**Search among crystals of space group Pm for a specified formation energy**

From a set of 12 crystals of space group Pm, a crystal with a formation energy of −1.98 eV/atom (tolerance 0.06 eV/atom) is sought. The calculations are carried out with LDA in Quantum ESPRESSO, for one candidate at a time.

The mean atomic mass of each candidate is already known and is listed below.

```
candidate  mean atomic mass (u)
AlInAsP                      62
Hf5Nb3                      146
GaIn5P6                      69
NiPtSiGe                     89
AlInBiP                      95
AlInSbP                      74
Ga2AsP                       61
Zr3TaSi4                     71
YSc6GaN8                     34
CrWMo6N8                     58
Pb2SeSO6                     62
GaIn5As5P                    87
```

For crystals of space group Pm, previous results show a tendency for the formation energy to be higher where the mean atomic mass is higher. This is used to guide the search.

Ga2AsP is taken as the starting candidate, and its formation energy is found to be −0.36 eV/atom. Too high, so YSc6GaN8 is tried next, with a lower mean atomic mass of 34 u. Its result is −2.00 eV/atom. This crystal therefore meets the target of −1.98 eV/atom within the tolerance and is the one sought.